**Search for a target minimum direct gap among crystals of space group R3c**

Calculations with MS2 in VASP are used to find, among 8 crystals of space group R3c, one whose minimum direct gap equals 5.31 eV within 0.05 eV. One candidate is calculated at a time. All calculations start from structures previously relaxed with r2SCAN.

The following table gives the known mean atomic mass for all candidates.

```
candidate  mean atomic mass (u)
Au3PS3                   102.58
Cu3PS3                    45.40
Ag3AsS3                   70.67
Ag3BiS3                   89.82
ScAlO3                    23.99
Ag3PS3                    64.39
AlBiO3                    56.79
ZrMnO3                    38.83
```

The search draws on a tendency seen in earlier results for crystals of space group R3c, where those with a higher mean atomic mass mostly have a smaller minimum direct gap. The first candidate is Ag3PS3, with a minimum direct gap of 1.97 eV. This result is too low. A crystal with a lower mean atomic mass is therefore next. This is ScAlO3, with a mean atomic mass of 23.99 u. It gives 5.31 eV. The search therefore ends with this crystal, having required two runs in total.